This search went through 15 crystals that contain phosphorus to find one with a Young's modulus of 33 GPa, within 4 GPa, with the Young's modulus obtained for each candidate in turn from PET-OMAD-S calculations in UPET. We started from the formation energy of the candidates, which earlier calculations had already provided, as given below.

| candidate | structure | formation energy (eV/atom) |
|---|---|---|
| Mg2HgAsP | P3m1 | −0.3598 |
| MgGeAsP | I2_12_12_1 | −0.2597 |
| Na2InCuP2 | P-4m2 | −0.2673 |
| CuSnP2 | I-42d | −0.0099 |
| Na2LiInP2 | P-4m2 | −0.4832 |
| Ga3BP4 | P-43m | −0.2898 |
| AlP | rock salt | −0.3666 |
| Al3BAs2P2 | P3m1 | −0.2732 |
| Sn2Pb2P2BrCl | P2/m | −0.3787 |
| ScAlGaBP4 | Pm | −0.4075 |
| Al3Ga3Sb5P | P3m1 | −0.1318 |
| Ta2NbMoP4 | Pmm2 | −0.9668 |
| TaNbP2 | R-3m | −0.5931 |
| Al4GaInAs2P4 | C2 | −0.4350 |
| Zr4AuP | P4/mcc | −0.7552 |

The choice of the next candidate followed earlier results for crystals that contain phosphorus, in which a higher formation energy was mostly accompanied by a lower Young's modulus.

We started with MgGeAsP, which gave 70 GPa.

The result was above the target, and we moved to a higher formation energy with Al3Ga3Sb5P (−0.1318 eV/atom), which gave 70 GPa.

With the result too high, we chose CuSnP2, whose formation energy of −0.0099 eV/atom was higher. Its calculation gave 34 GPa.

The calculation for CuSnP2 gave 34 GPa, which met the target of 33 GPa. In total, three runs were needed.